Target: a volume per atom of 14.84 Å³ for Ti3WSi2Ge2 (Pm), within 0.04 Å³. To get there, the biaxial strain in the (001) plane is changed and each run is calculated in GPAW with PBEsol. Calculations are limited to -3.6, -2.4, -1.2 and 0 %.

First run at 0 %: 15.07 Å³.

So far the value is too high. Known from physics: stretching a crystal usually gives it more volume. Next run uses -1.2 % and gives 14.84 Å³. Done after two runs. The setting -1.2 % gives 14.84 Å³.